For Ti5Ge3 (P6_3/mcm), the biaxial strain in the (11-20) plane is sought that gives a density of 5.91 g/cm³ to within 0.01 g/cm³. Each setting is evaluated with MACE-MPA-0 in MACE. Because the runs were restricted to -3, -2, -1 and 0 %, intermediate settings are not considered here.

For the first run, at −3 %, the value obtained is 6.07 g/cm³. Given that stretching a crystal usually lowers its density, and that the present value is too high, the setting −1 % follows. Its result is 5.91 g/cm³. In total two runs were needed, as this result falls within the tolerance.